At what strain along [001] under uniaxial stress does the uniaxial stress of K2OsBr6 (Fm-3m) reach 0.131 GPa, within 0.030 GPa? Calculations with PBEsol in VASP 6.6.1 are used to answer this. Calculations are available only at -2, -1, +1 and +2 %.

A first calculation at -2 % gives -0.227 GPa. The value so far is too low. Since more stretching needs more tensile stress, the next setting is +1 %, which gives 0.130 GPa. With this result inside the tolerance, the search is complete after two runs.